Here the task is to find the biaxial strain in the (010) plane that brings the minimum direct gap of MgZn2CdS4 (Amm2) to 2.73 eV, with a tolerance of 0.02 eV. The runs are done with HSE06@PBE in GPAW 26.7.0. I should add that the structures themselves were relaxed earlier with r2SCAN, not with the method used for these values. Keep in mind that the only settings I am able to compute are 0, +1.2, +2.4 and +3.6 %.

I begin at 0 %, which gives 2.92 eV.

My first run used a setting at one end of the range, and the value came out too high. That leaves settings on one side only, so I try +1.2 % next, which gives 2.89 eV.

I have not gone far enough yet, although the direction is right. At +3.6 % I get 2.59 eV.

Drawing a straight line through the last two results, I expect the target near +2.5 %. I take the closest available setting, +2.4 %, and get 2.74 eV.

The result lies within the tolerance of the target, so I am done after four runs.

Here I summarise all of the runs above, keeping the order in which I made them.

| strain (%) | minimum direct gap (eV) |
|---|---|
| 0 | 2.92 |
| 1.2 | 2.89 |
| 3.6 | 2.59 |
| 2.4 | 2.74 |